Which of 11 crystals of space group R3m has an effective hole mass of 0.173 mₑ, to within 0.030 mₑ? To answer this, the effective hole mass is calculated for one candidate at a time, with PBEsol in VASP 6.6.1.

The following table shows the minimum direct gap of the candidates, as found in earlier calculations.

\begin{tabular}{lr}
\hline
candidate & minimum direct gap (eV) \\
\hline
Mg4Cd4Se3S5 & 1.0 \\
Zn3Cd2Te5 & 0.8 \\
MgPbTeSe & 0.9 \\
Si2GeN4 & 2.6 \\
Li3VTe3S & 1.2 \\
GePbTeSe & 0.4 \\
AlB4N5 & 3.7 \\
BePb3SeS3 & 1.1 \\
Mg5TeS4 & 1.1 \\
BeCd4Te5 & 0.9 \\
GaInGeO4 & 1.7 \\
\hline
\end{tabular}

Among crystals of space group R3m, a larger minimum direct gap has mostly gone together with a larger effective hole mass in earlier results, and this is used to choose among the candidates.

For the first candidate, Si2GeN4, the effective hole mass comes out at 0.860 mₑ. That is too high, so the next candidate is a crystal with a smaller minimum direct gap: GaInGeO4, whose minimum direct gap is 1.7 eV. It gives 3.518 mₑ. The result for GaInGeO4 moved away from the target, against the rule of thumb, so minimum direct gap is not all that counts. The search goes on. Since the value exceeds the target, the next candidate should have a smaller minimum direct gap. This is GePbTeSe, at 0.4 eV, which yields 0.113 mₑ. That is too low, so the next candidate is a crystal with a larger minimum direct gap: Zn3Cd2Te5, whose minimum direct gap is 0.8 eV. It gives 0.187 mₑ. This is the crystal that was sought, so the search stops after four runs.